**Search over share of Se replaced by S for the wanted lattice parameter c of CdSe (wurtzite)**

The question for CdSe (wurtzite) is at which share of Se replaced by S its lattice parameter c reaches 6.86 Å, within 0.01 Å. We are answering it with Stillinger-Weber calculations in LAMMPS 22 Jul 2025. For now, the set of settings we can run is limited to 0, 25, 50, 75 and 100 %.

At 75 %, the starting point, the result is 6.80 Å. Too low so far. To see which way the value moves, we ran a second point at 100 % and got 6.74 Å. A straight line through the last two runs reaches the target at about 50 %. The nearest setting we can use is 50 %, which gives 6.86 Å. That result falls inside the tolerance, which completes the search.